V2O3 (R-3m): finding the pressure that gives a chosen density

The question is which pressure gives V2O3 (R-3m) a density of 3.24 g/cm³, to within 0.07 g/cm³. I answered it with PBEsol calculations in GPAW. Runs are only available at 0, 2, 4 and 8 GPa.

The first run, at 0 GPa, gives 2.73 g/cm³. Since pressure raises the density and the value so far is too low, 4 GPa is the next setting to try. It gives 3.03 g/cm³. A linear estimate from the last two runs points to about 6.8 GPa, so I ran the nearest setting, 8 GPa: 3.36 g/cm³. Neither 4 GPa nor 8 GPa gets within the tolerance of the target, although 3.24 g/cm³ lies between their results and no setting exists between them. 8 GPa is closest with 3.36 g/cm³, and interpolating between the two gives about 6.5 GPa.